## The volume per atom of crystals of space group P4/mmm that contain palladium and the choice of a candidate

Which of 12 crystals of space group P4/mmm that contain palladium has a volume per atom of 11.6 Å³, within 0.1 Å³? The volume per atom is calculated with EAM in LAMMPS for one candidate at a time.

For all candidates, the mean atomic mass is known beforehand. It is listed below.

| candidate | mean atomic mass (u) |
|---|---|
| Fe7Pd6Pt | 87.5 |
| FePdPt2 | 138.1 |
| FeNi2Pd | 69.9 |
| Co3PdPt2 | 112.2 |
| Fe2Pd9Pt | 105.4 |
| Fe2CoPd5 | 87.8 |
| Fe3Pd2Pt | 95.9 |
| Co6PdPt | 81.9 |
| Fe8Co7Pd | 60.4 |
| Fe3Pd4Pt | 98.5 |
| Co2PdPt | 104.8 |
| NiAu2Pd | 139.8 |

For crystals of space group P4/mmm that contain palladium, previous results indicate that the volume per atom is mostly larger where the mean atomic mass is higher. The search uses this to select candidates.

The search starts with NiAu2Pd, which gives 14.9 Å³. Too high a result calls for a lower mean atomic mass. The choice falls on Fe8Co7Pd, whose mean atomic mass is 60.4 u, and it gives 11.6 Å³. It is thus the crystal that was looked for.